# YGaIn2O6 (R3): strain along [1-100] under uniaxial stress required for a specified volume per atom

This search looks for the strain along [1-100] under uniaxial stress that brings the volume per atom of YGaIn2O6 (R3) to 12.54 Å³, to within 0.01 Å³, using PET-OMat-S+D3(BJ) calculations in UPET 0.3.1. Calculations can be performed at -2, -1, 0, +1 and +2 % only.

At -1 %, the first run yields 12.44 Å³.

The result is too low, and because stretching a crystal usually gives it more volume, the search moves to +1 %. This run gives 12.51 Å³.

A straight line through the last two runs reaches the target at about +1.9 %. The nearest available setting is +2 %, which gives 12.54 Å³.

That lies within the tolerance, which ends the search.